Calculations with rVV10, performed with the unnamed plane-wave code, are used to establish at which biaxial strain in the (100) plane the volume per atom of GeSe (Pnma) comes to 24.64 Å³ within 0.08 Å³. The settings open to calculation are restricted to -2, -1, 0, +1 and +2 %.

At 0 %, the first run yields 25.04 Å³. The value obtained so far is too high. Since stretching a crystal usually gives it more volume, the next run is made at -2 %, which gives 24.27 Å³. If the last two runs are joined by a straight line, the target is reached at about -1.0 %. The nearest setting that can be used is -1 %, where the value is 24.66 Å³. This value lies within the tolerance of the target, so the search is concluded after three runs.